The task is to find, among 10 crystals that contain magnesium, a crystal whose effective electron mass is 0.25 mₑ to within 0.01 mₑ. Candidates are computed one by one with PBEsol in VASP 6.6.1. The following table collects the band gap of the candidates, as found in earlier calculations.

\begin{tabular}{lr}
\hline
candidate & band gap (eV) \\
\hline
KMg2InS4 (I-42m) & 2.287 \\
Mg3ZnCd2Se3S3 (P31m) & 1.551 \\
MgS (rock salt) & 2.735 \\
Mg6Te5Se (P31m) & 2.265 \\
Mg3ZnSe2S2 (P3m1) & 1.963 \\
Mg2Al3InO8 (Cm) & 2.962 \\
MgGa2Se4 (I-42m) & 1.125 \\
Mg4TeSeS2 (Pm) & 1.703 \\
Mg6TeSe3S2 (Pm) & 1.702 \\
Mg3Si2GeN6 (P31m) & 0.915 \\
\hline
\end{tabular}

Among crystals that contain magnesium, a larger band gap has mostly gone together with a larger effective electron mass in earlier results, and we use this to choose. We start with Mg2Al3InO8, whose effective electron mass comes out as 0.33 mₑ. The value exceeds the target, so we turn to a crystal with a smaller band gap. For KMg2InS4, at 2.287 eV, the result is 0.25 mₑ. This is the crystal we were looking for, and the search ends here.